## Finding the pressure that gives YAgO3 (P6_3cm) the wanted lattice parameter c

At which pressure does the lattice parameter c of YAgO3 (P6_3cm) come to 11.3778 Å, within 0.0100 Å? Calculations with PET-OMat-S in UPET answer this. Only the settings 0, 4, 8 and 16 GPa can be used for the calculations.

At 0 GPa, the first calculation gives 11.5406 Å. The value so far is too high. Since pressure usually shortens the lattice parameters, the next run moves to 8 GPa, which gives 11.3811 Å. That result is close enough to 11.3778 Å, and the search stops.